This search concerns GaAs (zinc blende). We want its band gap to come to 1.062 eV, within 0.030 eV, by choosing the biaxial strain in the (110) plane. Each setting is calculated with HSE06@PBE in GPAW. Structure relaxation was done separately, with PBEsol. Settings in between cannot be run. The allowed settings are -2, -1, 0, +1 and +2 %.

At +2 %, the first run gives 0.828 eV.
The first run used the setting at one end of the range, and its result was too low. Only settings on one side of it are left. The next run uses 0 %. It gives 1.263 eV.
The last two runs give a linear estimate of about +0.9 %. The nearest available setting is +1 %. There we get 1.051 eV.
This value is close enough to the target. No further runs are needed.